Among 8 crystals of space group Amm2 that contain nitrogen, a crystal with a shear modulus of 115 GPa is sought, with a tolerance of 3 GPa. Each candidate is calculated in turn, using PBEsol in VASP 6.6.1.

The candidates are listed below together with their formation energy. Each value is taken from earlier calculations.

```
candidate   formation energy (eV/atom)
ZrHf3CN                         -1.049
HfPN3                           -1.017
TiPN3                           -0.952
ZrPN3                           -0.941
ZrTi3N2                         -1.428
SrCa3Zn2N4                      -0.748
AlGaB2N4                        -0.893
Sr3CaZn2N4                      -0.678
```

Within crystals of space group Amm2 that contain nitrogen, earlier results show a trend. Those whose formation energy is higher mostly have a shear modulus that is lower. This trend guides which candidate is taken next.

The search starts with Sr3CaZn2N4, which gives 39 GPa. Since the result is too low, ZrHf3CN is chosen next for its lower formation energy of -1.049 eV/atom. It yields 106 GPa. Being below the target, this calls for a candidate with a lower formation energy. ZrTi3N2, at -1.428 eV/atom, gives 117 GPa. With this result, the target of 115 GPa is met within the tolerance. The crystal sought has thus been found.